### Search for a target mean nearest-neighbour distance among crystals that contain zinc

The aim is to find which of 9 crystals that contain zinc has a mean nearest-neighbour distance of 1.986 Å, within 0.020 Å. The mean nearest-neighbour distance is calculated for one candidate at a time with LDA in CP2K.

Known values of mean atomic mass for each candidate are given in the table.

```
candidate           mean atomic mass (u)
ZnSnP2 (I-42d)                     61.51
ZrZnO3 (R3c)                       40.92
Zn5HgS6 (P3m1)                     59.99
Cu2ZnSnSe4 (I-42m)                 78.38
ZnCdSe2 (Pmc2_1)                   83.93
ZnPbSe2 (R-3m)                    107.63
Zn3SiGe2N6 (C2/m)                  37.79
Mg3ZnSi2Ge2N8 (P1)                 28.24
CaZn2CdO4 (P3m1)                   43.41
```

Among crystals that contain zinc, a higher mean atomic mass has mostly gone together with a larger mean nearest-neighbour distance in earlier results, and the choice was made accordingly.

Starting with CaZn2CdO4, the calculated mean nearest-neighbour distance is 2.025 Å. The value is above the target, and ZrZnO3, with a lower mean atomic mass of 40.92 u, is tried next. It gives 1.992 Å. With this result the search is complete: this crystal is the one required.